The goal is a transverse speed of sound of 4.303 km/s, with a tolerance of 0.100 km/s. We go through 15 crystals of three elements one at a time and calculate the transverse speed of sound with PBEsol in CP2K 2026.2.

The table below collects the mean nearest-neighbour distance of the candidates from earlier calculations.

```
candidate	structure	mean nearest-neighbour distance (Å)
SrPbO3	cubic perovskite	2.3279
CaSiO3	cubic perovskite	1.9440
TiPdGe	half-Heusler	2.5610
ZnCd4Te5	R3m	2.7729
Pb4SeS3	Pm-3m	3.0247
MgZnO2	P4/mmm	2.1395
NbCo2Ru	P4/mmm	2.6011
KLi2Sb	Heusler	3.1115
AlIn2Sb3	P-3m1	2.9563
ScAuO2	R-3m	2.0580
Al2RhRu	P4/mmm	2.5740
Sr4Sb2O	I4/mmm	2.8499
InNi4Ge3	Im-3m	2.5975
TiAlRu2	Heusler	2.6177
V2FeMo	Heusler	2.5474
```

The choice follows a trend in earlier results for crystals of three elements: where the mean nearest-neighbour distance is larger, the transverse speed of sound is mostly lower.

The search begins with KLi2Sb. Its transverse speed of sound comes out at 2.235 km/s.

Too low, so we turn to V2FeMo, whose mean nearest-neighbour distance of 2.5474 Å is smaller. It gives 3.768 km/s.

A linear estimate from the last two results points to a mean nearest-neighbour distance near 2.3505 Å. The closest remaining candidate is SrPbO3, at 2.3279 Å, and it yields 2.962 km/s.

The result for SrPbO3 increases the distance to the target, against expectation from its mean nearest-neighbour distance. The search proceeds with other candidates. Since the value is too low, the next choice is CaSiO3, with a smaller mean nearest-neighbour distance of 1.9440 Å. The calculation returns 6.232 km/s.

From a straight line through the two latest points, the target lies at a mean nearest-neighbour distance of about 2.1705 Å. Among the rest, MgZnO2 with 2.1395 Å is closest. It returns 4.241 km/s.

The search therefore ends with this crystal as the one sought.